At which pressure does the volume per atom of CaMgSO (R3m) reach 15.32 Å³, within 0.08 Å³? I answered this with PET-OMat-S calculations in UPET. I have 0, 2.5, 5 and 7.5 GPa to choose from when setting up runs, and nothing in between.

I started at 0 GPa, which gives 16.05 Å³. The result so far is too high. Since pressure lowers the volume per atom, I moved to 5 GPa, which gives 15.18 Å³. Since 0 GPa and 5 GPa bracket the target, the next run is at 2.5 GPa, between them, giving 15.58 Å³. The search ends without a match. The target of 15.32 Å³ lies between the results for 2.5 GPa and 5 GPa, which are neighbouring settings, but neither is within the tolerance. The closest is 5 GPa, with 15.18 Å³. A straight line between the two results reaches the target at about 4.1 GPa.